Screening crystals of three elements for a prescribed density

The question to be answered is which of 16 crystals of three elements has a density of 4.51 g/cm³, within 0.10 g/cm³. The density is calculated for one candidate at a time with PBE+D3 in SIESTA. The search is guided by the mean atomic mass, which is known for each candidate and given in the table below.

```
candidate         structure  mean atomic mass (u)
ZnGa2Te4                I-4                102.18
GaIn2P3                  Cm                 65.38
Cd7Se2S5              I-4m2                 78.94
Mg5ZnS6              P4/mmm                 31.61
Cd2HgS3              P6_3mc                 86.93
LiAlO2                 R-3m                 16.48
SbSI                   Pnma                 93.57
Zn3Cd5Te8                Cm                111.19
InAlSb2                 R3m                 96.33
MgZnF4             I4_1/amd                 27.61
GaIn2As3              I-4m2                 87.35
ZnGa2Te4              I-42m                102.18
CdPO3                    R3                 38.28
AlGa3Sb4              P-43m                 90.40
Ba5CdO6                Pmmm                 74.59
RbCaF3     cubic perovskite                 36.51
```

Earlier results for crystals of three elements show a tendency for a higher mean atomic mass to go with a higher density, and this tendency guides the search.

The first candidate is GaIn2As3, and its density is found to be 5.29 g/cm³.

Since the result exceeds the target, the next candidate should have a lower mean atomic mass. GaIn2P3 is chosen (65.38 u), and 4.46 g/cm³ is obtained.

The search is concluded here, as this crystal gives the required value.